For Si3Ge5 (P-43m), the share of Si replaced by C is adjusted until the calculated mean nearest-neighbour distance lies within 0.0200 Å of 2.2152 Å. All runs use PET-OMat-S in UPET 0.3.1. The set of permitted settings is restricted to 0, 33.3, 66.7 and 100 %.

Starting at 0 %, the result is 2.4359 Å. With 66.7 %, the next run gives 2.1715 Å. This setting was chosen because the first run, made at the outermost available setting, gave a value above the target, which leaves settings on one side only. Bracket: 0 % to 66.7 %. Next run at 33.3 %: 2.2267 Å. The tolerance is met, and no further runs are needed. The search took three runs.